Goal: find the strain along [0001] under uniaxial stress that gives BaTiO3 (R3m) an effective electron mass of 0.829 mₑ, to within 0.020 mₑ. Method: LDA in GPAW. Only -1.5, 0, +1.5 and +3 % can be used as settings.

We start at +1.5 %. The result is 0.863 mₑ. The result lies above the target. To see which way to move, we run at −1.5 %. The value there is 0.741 mₑ. Draw a straight line through the last two points. It hits the target near +0.7 %. The next run is at 0 % and gives 0.772 mₑ. The neighbours 0 % and +1.5 % enclose the target of 0.829 mₑ. Still, neither result is within the tolerance. The best available setting is +1.5 %, with 0.863 mₑ. A linear estimate places the target at roughly +0.9 %.